The minimum direct gap of Al2GaInO6 (Cm) as a function of biaxial strain in the (100) plane

At what biaxial strain in the (100) plane does Al2GaInO6 (Cm) attain a minimum direct gap of 2.40 eV, to within 0.02 eV? Calculations with PBE in Quantum ESPRESSO 7.5 are used to answer this. Calculations are available only at the following settings: -3, -1.5, 0, +1.5 and +3 %.

The initial setting is 0 %. This gives 2.65 eV. The value is too high. Since one run alone does not indicate the direction, a further calculation is performed at +3 %. It yields 2.39 eV.

The run at +3 % gives 2.39 eV, which lies within the tolerance. The search thus ends after two runs. Interpolating between the calculated points, the setting for exactly 2.40 eV is estimated at about +2.88 %.